At which share of La replaced by Pb does the bulk modulus of LaTe (rock salt) reach 38.92 GPa, within 2.00 GPa? Runs with PET-OMAD-S in UPET answer this. Only the settings 0, 25, 75 and 100 % are available for calculation, and no values in between can be run.

A first run at 25 % yields 63.31 GPa. Since the result is too high and a single run says nothing about direction, 75 % is tried next. The result is 45.63 GPa. The last two runs, joined by a straight line, point to about 94 %. At 100 %, the nearest available setting, the result is 39.59 GPa. That result is within the tolerance, and the search stops after three runs.